**Finding the biaxial strain in the (110) plane that gives SiO2 (P4_12_12) a target volume per atom**

Target: a volume per atom of 14.06 Å³ for SiO2 (P4_12_12), within 0.04 Å³. Setting varied: biaxial strain in the (110) plane. Each run is calculated with non-SCC DFTB in DFTB+. Runs are available only at the following settings: 0, +1, +2 and +3 %.

The first run, at +1 %, gives 13.78 Å³.

It is known that stretching a crystal usually gives it more volume. As the value so far is too low, +3 % is the appropriate next setting. It yields 14.33 Å³.

From the last two runs, a linear estimate places the target at about +2.0 %. At +2 %, the nearest setting available, the result is 14.06 Å³.

This value is close enough to the target, and the search stops here.